Biaxial strain in the (001) plane required for a target maximum zone-centre phonon frequency without LO shift in NbPO5 (P4/nmm)

For NbPO5 (P4/nmm), the biaxial strain in the (001) plane is sought at which the maximum zone-centre phonon frequency without LO shift equals 1173.5 cm⁻¹ to within 3.0 cm⁻¹. The runs are done with PBE in VASP. The available settings are limited to -3, -2, -1 and 0 %.

Starting at 0 % gives a value of 1125.6 cm⁻¹. The starting setting lay at the limit of the range, and its value was below the target. All remaining candidates lay on one side of it. -2 % was tried next and gave 1172.2 cm⁻¹. The target of 1173.5 cm⁻¹ is met within the tolerance, and the search is complete.